## Finding the thickness of a film with (010) faces that gives AlGaInAs3 (Imm2) a chosen ionisation energy

We seek the thickness of a film with (010) faces at which AlGaInAs3 (Imm2) has an ionisation energy of 5.758 eV, to within 0.002 eV, and we use PBE0@PBE in GPAW to find it. We take the crystal structures from relaxations carried out beforehand with PBE. Our calculations admit no settings other than 4.2, 6.2, 8.3 and 10.4 Å.

We start the search at 8.3 Å, which gives 5.752 eV. The result lies below the target. Since a single run does not show the direction, we try 10.4 Å next and obtain 5.698 eV. The last run lies further from the target than the one before, so we cross to 6.2 Å. It returns 5.757 eV. This meets the target 5.758 eV within the tolerance and ends the search after three runs.